Question: which of 14 crystals that contain tin reaches a band gap of 2.11 eV, to within 0.10 eV? Candidates are run one after another with r2SCAN in the unnamed code. All geometries were relaxed with PBE first, and the values here were calculated on those.

For each candidate, the mean atomic mass is already available:

| candidate | structure | mean atomic mass (u) |
|---|---|---|
| PtSn | NiAs type | 156.9 |
| Ge3Sn3N8 | R3 | 49.0 |
| Tl2SnF6 | P-3m1 | 71.3 |
| SnO2 | P3_221 | 50.2 |
| Cu3Pd3Sn2 | R-3m | 93.4 |
| Ge2Sn | P-3m1 | 88.0 |
| Au9HgSn2 | C2 | 184.2 |
| HfZn2SnO6 | R3 | 52.4 |
| GeSn5N8 | Pm | 55.6 |
| Zn2Sn3O5 | R-3m | 56.7 |
| Sr2ZrSnO6 | P4/mmm | 48.1 |
| Sn4PbTe4Se | I4mm | 127.1 |
| CuAuSnBi | P3m1 | 147.1 |
| Ni3AuSn4 | C2/m | 106.0 |

Among crystals that contain tin, a higher mean atomic mass has mostly gone with a smaller band gap in earlier results, and the search uses that as a guide.

The first candidate is Cu3Pd3Sn2, with a band gap of 0.00 eV.

The result is below the target, so the next candidate should have a lower mean atomic mass. Sr2ZrSnO6, with 48.1 u, comes out at 3.06 eV.

The last two results, joined by a straight line, point to a mean atomic mass near 62.2 u. Of the remaining crystals, Zn2Sn3O5 fits best (56.7 u). Its result is 0.00 eV.

Too low. We move to a lower mean atomic mass and try Ge3Sn3N8 (49.0 u), which gives 0.80 eV.

No match this time. For the target (2.11 eV), the results and the selection rule point to a mean atomic mass somewhere between 48.1 u and 49.0 u, and none of the candidates left to try lies there. Closest so far: Sr2ZrSnO6, with 3.06 eV.